Among 11 crystals of three elements, one with a shear modulus of 30.1 GPa is sought. The tolerance is 1.0 GPa. Calculations use MACE-MPA-0+D3(BJ) in MACE 0.3.16 and cover one candidate per run. Known values of the mean nearest-neighbour distance from earlier calculations are listed for all candidates.

| candidate | structure | mean nearest-neighbour distance (Å) |
|---|---|---|
| La2I3Cl3 | Amm2 | 3.02 |
| ZrSn3Se8 | P-3m1 | 2.71 |
| GaInO3 | R3c | 1.99 |
| WMoTe4 | P-6m2 | 2.72 |
| NaLiS2 | P-6m2 | 2.43 |
| La2GeCl2 | R-3m | 2.96 |
| WMo3S8 | Pmm2 | 2.41 |
| Ga5InAs6 | P3m1 | 2.48 |
| W2TeS3 | Imm2 | 2.46 |
| Ga2GeS | I-42d | 2.41 |
| MgSn7O8 | I4mm | 2.19 |

The choice of candidates relies on earlier results for crystals of three elements. There, the shear modulus mostly falls as the mean nearest-neighbour distance rises. Those with a larger mean nearest-neighbour distance mostly have a lower shear modulus. The first candidate is WMoTe4. Its shear modulus comes out as 28.2 GPa. Since the value is too low, ZrSn3Se8 follows. Its mean nearest-neighbour distance of 2.71 Å is smaller. The calculation gives 17.9 GPa. With ZrSn3Se8, the value moved the wrong way. So the mean nearest-neighbour distance alone does not decide the outcome. Since the value is too low, Ga5InAs6 follows. Its mean nearest-neighbour distance of 2.48 Å is smaller. The calculation gives 30.4 GPa. The tolerance is met. This crystal is the result of the search.